**On the thickness of a film with (110) faces required for a given band gap of CdS (zinc blende)**

The question is at which thickness of a film with (110) faces the band gap of CdS (zinc blende) reaches 2.806 eV, within 0.010 eV. I approached it with HSE06 calculations in VASP 6.6.1. Structural relaxation was carried out separately, with PBEsol, prior to these calculations. It should be said that the calculations are restricted to 6.2, 8.3, 10.3 and 12.4 Å.

At 10.3 Å, the calculation gives 2.632 eV. Too low, but with only one run the direction is unknown. A run at 8.3 Å gave 2.736 eV. Still short of the target, though moving the right way. A run further along, at 6.2 Å, gave 2.807 eV. This lies within the tolerance, so the search ends here.

Below is a summary of every run mentioned above, listed in the order in which it was made.

| thickness (Å) | band gap (eV) |
|---|---|
| 10.3 | 2.632 |
| 8.3 | 2.736 |
| 6.2 | 2.807 |